### Which of the sheets that contain tin has the wanted minimum direct gap

The task is to find, among 11 sheets that contain tin, one whose minimum direct gap equals 0.686 eV within 0.050 eV. Calculations with r2SCAN+D3(BJ) in GPAW are done one candidate at a time.

The mean nearest-neighbour distance of each candidate is known from earlier calculations. The values are listed below.

\begin{tabular}{lrr}
\hline
candidate & form & mean nearest-neighbour distance (Å) \\
\hline
SnS2 & 3 layers & 2.568 \\
GeSn3Se8 & 2 layers & 2.644 \\
Sn4TeSe4S3 & 2 layers & 2.656 \\
SnF4 & single layer & 1.938 \\
PtSnS4 & 2 layers & 2.422 \\
ZnSnTe2 & turned 180°, Te over Te & 2.699 \\
PtSnSe2S2 & 2 layers & 2.465 \\
HfSnS4 & single layer & 2.547 \\
SnSeS & parallel, S over Se & 2.624 \\
SnSe2 & parallel, Se over Se & 2.708 \\
CdSnS2 & 3 layers & 2.537 \\
\hline
\end{tabular}

Earlier results suggest a rule that holds for sheets that contain tin. Where the mean nearest-neighbour distance is larger, the minimum direct gap is mostly smaller. We follow this rule in choosing candidates. First, PtSnSe2S2 is calculated. Its minimum direct gap is 1.473 eV. The value is too high. A larger mean nearest-neighbour distance is called for, so SnS2 comes next (2.568 Å). The result is 2.019 eV. Against expectation, SnS2 moved away from the target. The mean nearest-neighbour distance is a useful guide, but not a complete one. We proceed. Since the value lies above the target, ZnSnTe2 is chosen for its larger mean nearest-neighbour distance of 2.699 Å. Its result is 0.683 eV. This crystal meets the requirement, and the search ends.